For TiTa (Cmmm), which biaxial strain in the (001) plane gives a density of 10.87 g/cm³, within 0.01 g/cm³? I find out by running PBEsol calculations in CP2K 2026.2. For this exercise, runs are possible at 0, +1, +2 and +3 % only.

I start at 0 % and get 11.09 g/cm³. The value so far is too high. Since stretching a crystal usually lowers its density, I know which side to search on, and I try +1 % next. It gives 11.01 g/cm³. Drawing a straight line through the last two results, I expect the target near +2.8 %. I run the closest available setting, +3 %, and get 10.87 g/cm³. This meets the target of 10.87 g/cm³ within the tolerance, and the search stops.